Among 8 crystals of space group R32, we look for one with a longitudinal speed of sound of 6.74 km/s, to within 0.10 km/s. Candidates are calculated one after another with PBE in the unnamed plane-wave code.

Known values of the mean atomic mass for the candidates are listed here.

| candidate | mean atomic mass (u) |
|---|---|
| ScAlO3 | 24 |
| Sc4Se3O3 | 46 |
| YInO3 | 50 |
| YAlO3 | 33 |
| ScGaO3 | 33 |
| YTlO3 | 68 |
| ScInO3 | 42 |
| BaSr3Si8 | 52 |

For crystals of space group R32, earlier results link mean atomic mass and longitudinal speed of sound: where the mean atomic mass is higher, the longitudinal speed of sound is mostly lower. This trend guides the choice. First comes Sc4Se3O3, whose longitudinal speed of sound is 5.92 km/s. Below the target: the next choice is YAlO3, with a lower mean atomic mass of 33 u, giving 7.59 km/s. Linear estimate for the mean atomic mass: about 40 u. The nearest remaining candidate, ScInO3 at 42 u, gives 6.77 km/s. Its value matches the target of 6.74 km/s within the tolerance, so this is the crystal we were looking for.